Locating a target maximum zone-centre phonon frequency without LO shift for CsO (Immm) by scanning the biaxial strain in the (001) plane

We determine the biaxial strain in the (001) plane at which the maximum zone-centre phonon frequency without LO shift of CsO (Immm) reaches 840.7 cm⁻¹ within 0.5 cm⁻¹, using PBEsol calculations in VASP. Within this study, simulations are restricted to -1.2, 0, +1.2 and +2.4 %.

Starting from 0 %, the result is 837.5 cm⁻¹. Below target after one run, the search continues at -1.2 %, with a result of 841.0 cm⁻¹. Agreement with the target of 840.7 cm⁻¹ is within the tolerance, which concludes the search after two runs.